Which strain along [0001] under uniaxial stress brings the mean nearest-neighbour distance of ZnS (P6_3mc) to 2.3342 Å, give or take 0.0010 Å? The answer comes from PBE calculations in the unnamed code. Results are available for -2.4, -1.2, 0, +1.2 and +2.4 %, and nowhere in between.

First, at -1.2 %: 2.3458 Å. So far the result is too high, and stretching a crystal usually moves its atoms apart. This points to -2.4 % as the next setting. It gives 2.3348 Å. With the target of 2.3342 Å met within the tolerance, the search ends.